Here we have 10 crystals of space group Immm, and we look for one with a Fermi velocity of 3.463 ×10⁵ m/s, within 0.100 ×10⁵ m/s. The Fermi velocity is calculated for one candidate at a time with LDA in FLEUR MaX-R8.1. A different method, PBEsol, was used earlier to relax the crystal structures. For every candidate, the mean atomic mass is known in advance:

```
candidate  mean atomic mass (u)
Ni2Mo                      71.1
Cu2Pt                     107.4
AlMo3                      78.7
ReW3                      184.4
Pt2Mo                     162.0
VNi2                       56.1
VCu2                       59.3
TaCu2                     102.7
AuPd2                     136.6
NiCu2                      61.9
```

To choose well, we use what earlier results show for crystals of space group Immm, namely that a higher mean atomic mass mostly comes with a higher Fermi velocity.

We begin with ReW3, and the result is 6.268 ×10⁵ m/s.

To bring the value down, we go to a crystal with a lower mean atomic mass: AlMo3, at 78.7 u. This gives 3.840 ×10⁵ m/s.

If we draw a straight line through the last two results, the target falls at a mean atomic mass of about 62.3 u. The closest remaining candidate is NiCu2 (61.9 u), which gives 4.699 ×10⁵ m/s.

This time the rule of thumb did not work: the result for NiCu2 moved away from the target. Other things besides the mean atomic mass matter, and the search goes on. We are above the target, which points to a lower mean atomic mass. The next candidate is VNi2, with a mean atomic mass of 56.1 u, and it gives 3.524 ×10⁵ m/s.

We have found our crystal, so the search is finished.